The volume per atom of Al2SbAs (P-4m2) was to be brought to 24.8 Å³, within 0.1 Å³, by choice of the pressure. The runs used PBEsol in VASP 6.6.1. No runs were possible between or beyond the listed settings, which were 0, 1, 2, 3 and 4 GPa.

A first run at 0 GPa gave 26.0 Å³. So far the value had been too high. It is known that pressure lowers the volume per atom. On that basis 2 GPa was chosen next, and it gave 25.2 Å³. From the last two runs, a linear estimate pointed to about 3.0 GPa. At 3 GPa, the nearest setting available, the result was 24.9 Å³. The result fell within the tolerance, and no further runs were needed.